The target is a shortest interatomic distance of 2.095 Å for ZrO2 (P4_2/nmc), within 0.004 Å, and the variable to adjust is the biaxial strain in the plane normal to [001]. Each run was a calculation with PBE in the unnamed plane-wave code. In practice, runs were possible at the following settings and no others: -4.02, -1.39, 0, +0.38, +1.95 and +3.48 %.

Starting at 0 % gives a value of 2.077 Å.

It is known that stretching a crystal usually moves its atoms apart. As the result up to this point was too low, this pointed towards +1.95 %, which gave 2.096 Å. This is within the tolerance, so the search ended here.